**Tuning the mean nearest-neighbour distance of ZnPd (P4/mmm) by thickness of a film with (101) faces**

This section records a search for the thickness of a film with (101) faces at which the mean nearest-neighbour distance of ZnPd (P4/mmm) equals 2.644 Å to within 0.001 Å. All runs used PBE in the unnamed plane-wave code. Calculations are possible at 4.4, 8.9, 13.3 and 17.7 Å only, and at no other setting.

A first calculation at 8.9 Å gives 2.628 Å. Since the result is too low and one run cannot show the direction, I ran a second calculation at 17.7 Å. The result is 2.644 Å. With this result the search is finished, after two runs in total.